We want to find which of 14 crystals that contain zirconium has a mean nearest-neighbour distance of 2.269 Å, within 0.030 Å. We calculate the mean nearest-neighbour distance for one candidate at a time with PBE in VASP. We already know the mean atomic mass of all candidates, as the following table shows.

```
candidate,structure,mean atomic mass (u)
ZrCo3B2,P6/mmm,48.3
Zr2Ti3W3Si8,Pmm2,68.9
ZrPbSeO2,P4/mmm,81.9
Zr2VZn3,R-3m,71.6
ZrTiMo4N6,P3m1,50.6
ZrTiO4,Pnc2,33.8
Cs4ZrSnI12,R-3m,125.8
ZrHfS4,P4/nbm,66.3
ZrTaGe2,Immm,104.4
Zr2Si6Ge3C5,P3m1,39.3
ZrTiSn2O6,P4mm,47.3
Zr2HfSi2GeN8,Pm,43.0
Zr2HfTaSi4,Pmmm,81.8
ZrPt2SnS8,C2/m,71.4
```

To choose the next candidate, I rely on earlier results for crystals that contain zirconium: those with a higher mean atomic mass mostly have a larger mean nearest-neighbour distance.

We start with Zr2Ti3W3Si8, whose mean nearest-neighbour distance comes out at 2.625 Å. To bring the result down, we look for a crystal with a lower mean atomic mass. Zr2HfSi2GeN8, at 43.0 u, gives 1.861 Å. We fit a straight line to the last two results and obtain a mean atomic mass of about 56.8 u for the target. The closest remaining candidate, ZrTiMo4N6 with 50.6 u, gives 2.176 Å. With the result below the target, we turn to a higher mean atomic mass. The candidate ZrHfS4 has a mean atomic mass of 66.3 u and gives 2.514 Å. The search toward the target of 2.269 Å ends without a match. Based on the results and the rule I follow, the mean atomic mass should lie between 50.6 u and 66.3 u, but none of the candidates I have not yet tried falls there. The closest value belongs to ZrTiMo4N6: 2.176 Å.